## Searching among crystals of three elements for a crystal with a chosen density

This search looks among 12 crystals of three elements for a density of 6.163 g/cm³ within 0.200 g/cm³. Each candidate is calculated in turn with r2SCAN in VASP 6.6.1. The mean atomic mass is already known for each candidate and is listed below.

| candidate | mean atomic mass (u) |
|---|---|
| GaIn2P3 (I-4m2) | 65.4 |
| Ta3W2C5 (I4/mmm) | 97.1 |
| MgIn2O4 (spinel) | 45.4 |
| AlGaS2 (I4/mcm) | 40.2 |
| Ni4SiGe (Pmmn) | 55.9 |
| Pd2SiGe (Pmn2_1) | 78.4 |
| AlInBi2 (P3m1) | 139.9 |
| Cd3SeS2 (C2/m) | 80.1 |
| W3MoO12 (P4/mmm) | 52.5 |
| ZrRu3N4 (Cmmm) | 56.3 |
| YAl3Ni (Pnma) | 45.7 |
| Ni2SnBi (P-6m2) | 111.3 |

The choice of candidates draws on earlier results for crystals of three elements, in which those with a higher mean atomic mass mostly show a higher density.

1. The search begins with Ni4SiGe, which gives 8.371 g/cm³.
2. Too high. Next is AlGaS2, whose mean atomic mass of 40.2 u is lower, with a result of 3.170 g/cm³.
3. From the last two results, a straight line points to a mean atomic mass of about 49.2 u. Closest to that is W3MoO12, with 52.5 u, which gives 6.329 g/cm³.

This crystal is the one that was looked for, and the search ends here.